We run GPAW 26.7.0 with WC at several values of the strain along [0001] under uniaxial stress until the transverse strain of PbTe (NiAs type) lies within 0.1 % of -0.5 %. The setup permits runs at -2, -1, +1 and +2 %. No intermediate or further settings enter the calculation.

At +2 %, the first calculation yields -0.9 %. The current value is too low. Since a crystal that is stretched in one direction usually shrinks across it, the search moves to -1 %, which gives 0.5 %. Drawing a straight line through the last two results, we expect the target at about +1.1 %. The run at +1 %, the nearest setting, yields -0.5 %. The run at +1 % yields -0.5 %, which lies within the tolerance. The search ends after three runs.